We search 12 crystals that contain molybdenum for one with a mean nearest-neighbour distance of 2.04 Å to within 0.02 Å. Candidates are calculated one after another using PET-MAD-S 1.6+D3(BJ) in UPET 0.3.1. As a guide, the known values of the mean atomic mass are listed below for each candidate.

```
candidate          mean atomic mass (u)
W3MoSe4S4 (Pm)                       91
WMoSe2S2 (P3m1)                      84
W2Mo2Te5S3 (Pm)                     108
Mo5Te2Se8 (Cm)                       91
MoSe2 (P6_3/mmc)                     85
Mo4TeSeS6 (Pm)                       65
WMo3Se8 (P-6m2)                      92
WMoSe2S2 (P-3m1)                     84
Mo2Se3S (Pmn2_1)                     77
Mo2TeSe3 (Pmc2_1)                    93
LiMoBiO6 (Imma)                      45
WMoO4 (P-6m2)                        57
```

The choice of the next candidate follows a tendency seen in earlier results for crystals that contain molybdenum, where a higher mean atomic mass mostly goes with a larger mean nearest-neighbour distance.

The search begins with LiMoBiO6. Its mean nearest-neighbour distance is 2.00 Å. With the result below the target, we continue with WMoO4, whose mean atomic mass is higher at 57 u. It gives 2.03 Å. This crystal is therefore the one that was sought, and the search ends after two runs.